### Finding a target Fermi velocity among crystals that contain selenium

Which of these 8 crystals that contain selenium has a Fermi velocity of 5.71 ×10⁵ m/s, to within 0.10 ×10⁵ m/s? We find out by calculating candidates one after another with PW91 in GPAW. The geometries were taken as relaxed with PBEsol, a different method from the one used for these results. Each candidate's mean atomic mass is known beforehand and is listed here.

```
candidate         mean atomic mass (u)
CuBiSe2 (R3m)                      108
CrCuTeSe (P3m1)                     81
HgPbTeSe (R3m)                     154
Cd2TeSe (R-3m)                     108
NiSe (NiAs type)                    69
In2Se (I4/mmm)                     103
CrFeTeSe (P3m1)                     79
CrCoTeSe (P3m1)                     79
```

For crystals that contain selenium, earlier results point to a trend: the mean atomic mass and the Fermi velocity mostly rise together. So a higher mean atomic mass suggests a higher Fermi velocity, and we pick accordingly.

First up is NiSe, with a Fermi velocity of 4.48 ×10⁵ m/s. The result is below target, so a higher mean atomic mass is called for. In2Se has 103 u and comes out at 5.65 ×10⁵ m/s. This crystal fits the requirement, which wraps up the search after two runs.